Using MACE-MPA-0+D3(BJ) in MACE, we look through 9 films with (100) faces one by one for a surface energy of 1.5 J/m², within 0.1 J/m². We already have the mean nearest-neighbour distances of all the candidates from earlier work:

\begin{tabular}{lrrr}
\hline
candidate & crystal structure & film & mean nearest-neighbour distance (Å) \\
\hline
HfTiO4(100) & C2 & 7.3 Å & 1.8838 \\
SnO2(100) & Pbcn & 4.8 Å & 2.0069 \\
GaInSb2(100) & Pmn2\_1 & 6.6 Å & 2.6872 \\
La2Si3N4O3(100) & P-42\_1m & 3.9 Å & 1.8083 \\
SrSnO3(100) & Pnma & 5.8 Å & 2.1067 \\
LiGaS2(100) & Pmn2\_1 & 17.1 Å & 2.2424 \\
Sr2HfSnO6(100) & I4/m & 8.5 Å & 2.1238 \\
SrCaTi2O6(100) & I-42m & 10.8 Å & 1.9893 \\
GaInP2(100) & Pmn2\_1 & 8.0 Å & 2.3858 \\
\hline
\end{tabular}

For films with (100) faces, previous results suggest that the surface energy is usually lower when the mean nearest-neighbour distance is larger. This steers the search. We start with GaInSb2(100), which gives 0.5 J/m². The result is too low. Choosing a smaller mean nearest-neighbour distance, we take Sr2HfSnO6(100), whose mean nearest-neighbour distance is 2.1238 Å, and get 1.5 J/m². This is the crystal we were looking for, so the search ends here.